We want to know at which biaxial strain in the (0001) plane the band gap of Si3Ge3N8 (P-6) comes to 3.16 eV, allowing a deviation of 0.03 eV. Calculations with PBE in VASP give the answer. The runs can only be made at the following settings: -1.5, -0.75, 0, +0.75 and +1.5 %.

As a starting point, we take 0 %. The result is 3.00 eV. The result lies too low. One point alone does not show the trend, so we add a run at +0.75 %, which yields 2.83 eV. A linear estimate from the last two runs puts the target near -0.71 %. The nearest setting we can use is -0.75 %. It gives 3.15 eV. Since this is close enough to 3.16 eV, the search is complete.